Candidates from a set of 11 films with (001) faces that contain silicon are calculated one at a time with PBE in the unnamed code, until one shows a work function of 4.469 eV within 0.020 eV.

The following table gives the mean nearest-neighbour distance of each candidate as obtained in earlier calculations.

```
candidate,crystal structure,film,mean nearest-neighbour distance (Å)
Mo3Si2Ge4(001),–,"12 Å, Si at the surface",2.6078
HfTiSi4(001),C2/m,7.2 Å,2.4932
NiPdSi2(001),P2_1/m,5.9 Å,2.3243
Pd2SiGe(001),P2_1,21.4 Å,2.4674
ZrSi2(001),Cmcm,5.5 Å,2.5427
PtSi(001),Pnma,12.0 Å,2.4196
NiSi(001),Pnma,11.2 Å,2.2839
CoNiSi2(001),P2_1,17.9 Å,2.3224
TiSiGe(001),C2/c,6.5 Å,2.5672
Ni2SiGe(001),P2_1/m,17.3 Å,2.3127
RuSi(001),P2_13,21.3 Å,2.3969
```

We rely on earlier results for films with (001) faces that contain silicon, in which a larger mean nearest-neighbour distance mostly accompanies a smaller work function, to select among the candidates. A first calculation for Ni2SiGe(001) gives 4.430 eV. The value falls short of the target, and we choose NiSi(001), whose mean nearest-neighbour distance is smaller at 2.2839 Å. It gives 4.462 eV. This crystal is the one sought, and the search ends.